The ionisation energy of films with (100) faces and the closest match to a target

Among 9 films with (100) faces, which one reaches an ionisation energy of 5.0 eV within 0.1 eV? r2SCAN calculations in VASP test one candidate at a time. Structural relaxation preceded these calculations and used PBEsol.

The band gap of each candidate is known from earlier calculations and is listed below.

| candidate | crystal structure | film | band gap (eV) |
|---|---|---|---|
| Sn2SeS(100) | Pmn2_1 | 8.2 Å | 1.2 |
| NaMgF3(100) | Pnma | 11.0 Å | 6.8 |
| GaIn4Sb5(100) | Imm2 | 4.6 Å | 1.3 |
| Al2GaAs3(100) | I-4m2 | 8.0 Å | 1.4 |
| Y3P3S2O10(100) | – | 10 Å, S at the surface | 3.3 |
| Rb2CdCl4(100) | I4/mmm | 13.0 Å | 3.8 |
| SiGeSn(100) | Ima2 | 8.2 Å, H-capped | 1.1 |
| Si3Sn(100) | Pmma | 5.9 Å, H-capped | 1.5 |
| HfO2(100) | rutile | 12.0 Å | 4.6 |

For films with (100) faces, earlier results link a larger band gap to a higher ionisation energy in most cases. The choice of the next candidate follows this trend.

The search starts with NaMgF3(100), which gives 8.5 eV. The result is too high. A crystal with a smaller band gap follows, Si3Sn(100) at 1.5 eV, and gives 4.9 eV. This is the crystal that was looked for, and the search stops here.